**Finding a crystal with a chosen band gap among crystals that contain magnesium**

Among 15 crystals that contain magnesium, I looked for one with a band gap of 1.0 eV, within 0.2 eV. I calculated the band gap with PBE in FLEUR MaX-R8.1, one candidate at a time. Before these calculations, the crystal structures were relaxed with PBEsol.

For all candidates the mean atomic mass was known beforehand, as listed here.

\begin{tabular}{lrr}
\hline
candidate & structure & mean atomic mass (u) \\
\hline
Mg3Pd & Cu3Au type & 44.83 \\
Mg5Sn2O7 & C2/m & 33.64 \\
MgTi4O8 & R-3m & 26.44 \\
Mg2ZnO3 & I4/mmm & 27.00 \\
Mg2ScTa & Pmm2 & 68.63 \\
MgSnO2 & P-6m2 & 43.75 \\
Na2Mg2CS & P4mm & 23.11 \\
Mg3ZnF8 & C2/m & 24.19 \\
Rb2MgZnH6 & Fm-3m & 26.67 \\
Mg2ZnCdSe4 & C2/m & 67.79 \\
MgSc2S4 & spinel & 34.64 \\
MgZn4CdO6 & P3 & 41.19 \\
MgCdHF3 & Cmcm & 32.45 \\
MgTlGe & P6\_3mc & 100.44 \\
Mg3ZnO4 & P-43m & 25.29 \\
\hline
\end{tabular}

Earlier results show that, among crystals that contain magnesium, a higher mean atomic mass mostly goes with a smaller band gap. This guided which candidate I tried next. First I calculated MgSc2S4 and got 1.6 eV. Since the result was too high, the next candidate needed a higher mean atomic mass. I chose MgZn4CdO6, with 41.19 u, and got 1.0 eV. With this result within the tolerance, the search is over after two runs, and this is the crystal I was after.